**A screen of elemental crystals by Drude plasma energy**

Among 13 elemental crystals, the question is which has a Drude plasma energy of 4.236 eV, within 0.200 eV. To answer it, candidates are calculated in turn with PBE+D3(BJ) in VASP. Earlier calculations give the volume per atom for every candidate, as listed below.

```
candidate	structure	volume per atom (Å³)
Ag	fcc	16.9
K	bcc	68.8
Cu	fcc	11.4
In	fcc	26.2
Tl	hcp	29.6
Al	fcc	15.8
Au	fcc	17.2
Sn	I4_1/amd	27.2
Tl	fcc	29.3
Tl	bcc	29.5
Sn	fcc	26.8
Sn	hcp	26.5
Sn	bcc	26.2
```

For elemental crystals, previous results suggest a simple guide: where the volume per atom is larger, the Drude plasma energy is mostly lower. The candidates are picked with this in mind. The first candidate is Tl (fcc), with a Drude plasma energy of 8.944 eV. The value is too high. A larger volume per atom should help, so K (68.8 Å³) is next. Its result is 4.283 eV. With this result the search is complete, and this is the crystal that was looked for.